Among 12 crystals of two elements, one with a minimum direct gap of 0.94 eV within 0.08 eV is sought. Candidates are calculated one after another using LDA (VWN) in FLEUR MaX-R8.1. The calculations start from structures that had already been relaxed with HSE06.

Already known for all candidates is the mean atomic mass, shown in the table below.

<table>
<tr><th>candidate</th><th>mean atomic mass (u)</th></tr>
<tr><td>CdSe (wurtzite)</td><td>95.7</td></tr>
<tr><td>ZnO2 (Pa-3)</td><td>32.5</td></tr>
<tr><td>ZnO (wurtzite)</td><td>40.7</td></tr>
<tr><td>Mg2C (antifluorite)</td><td>20.2</td></tr>
<tr><td>InBr (Cmcm)</td><td>97.4</td></tr>
<tr><td>SnO2 (rutile)</td><td>50.2</td></tr>
<tr><td>Mg2Si (antifluorite)</td><td>25.6</td></tr>
<tr><td>SiC (P3m1)</td><td>20.0</td></tr>
<tr><td>Al4C3 (R-3m)</td><td>20.6</td></tr>
<tr><td>CdS (zinc blende)</td><td>72.2</td></tr>
<tr><td>SnS (Pnma)</td><td>75.4</td></tr>
<tr><td>CdTe (zinc blende)</td><td>120.0</td></tr>
</table>

Among crystals of two elements, a higher mean atomic mass has in earlier results mostly gone together with a smaller minimum direct gap, and the selection follows this relation.

Mg2C is taken first and gives 1.60 eV. A result above the target calls for a crystal with a higher mean atomic mass. The next candidate, SnO2 (50.2 u), gives 1.03 eV. The value lies above the target. The search therefore moves to CdS, with a higher mean atomic mass of 72.2 u, and obtains 0.81 eV. The search ended without a match. The results so far and the rule that guided the search place the wanted crystal at a mean atomic mass between 50.2 u and 72.2 u, but none of the untried candidates lies in that range. The closest result was that of SnO2, at 1.03 eV.